How the volume per atom of In2TeS (Fmmm) responds to biaxial strain in the (100) plane

The target is a volume per atom of 30.138 Å³ for In2TeS (Fmmm), with a tolerance of 0.100 Å³. The setting varied is the biaxial strain in the (100) plane. Each run uses r2SCAN in VASP. The set of possible settings was limited to -2, -1, 0, +1 and +2 %.

The first run, at +2 %, gives 31.167 Å³.

The result so far is too high. It is known that stretching a crystal usually gives it more volume. The next run therefore uses 0 %. It gives 30.180 Å³.

The tolerance is met, and the search stops after two runs.